Using VASP at the PBEsol level, we search for the biaxial strain in the (100) plane that brings the strain normal to the plane of NiAuSn8 (C222) to 0.8 % within 0.2 %. Runs are available at -2.4, -1.2, +1.2 and +2.4 % and at no intermediate values.

Initially, at −2.4 %, the value is 1.9 %.

Physical reasoning sets the next step: a crystal that is stretched in a plane usually gets thinner across it. As the value is too high, the search continues at −1.2 % and obtains 0.9 %.

The result agrees with the target of 0.8 % within the tolerance, and the search is complete.